The aim is to find the pressure at which the mean nearest-neighbour distance of Al2GaInN4 (P-42m) reaches 1.9500 Å, to within 0.0010 Å. This is answered with PBE calculations in VASP 6.6.1. It should be borne in mind that the workflow permits runs at 0, 2.5, 5 and 7.5 GPa alone.

Starting at 0 GPa yields 1.9598 Å.

The value so far is too high. Since pressure usually brings the atoms closer together, the next setting lies on the side this indicates, and 5 GPa gives 1.9414 Å.

The last two points, joined by a straight line, meet the target at around 2.7 GPa. Taking the nearest available setting, 2.5 GPa, the result is 1.9503 Å.

That lies within tolerance of the target of 1.9500 Å, and the search stops after three runs.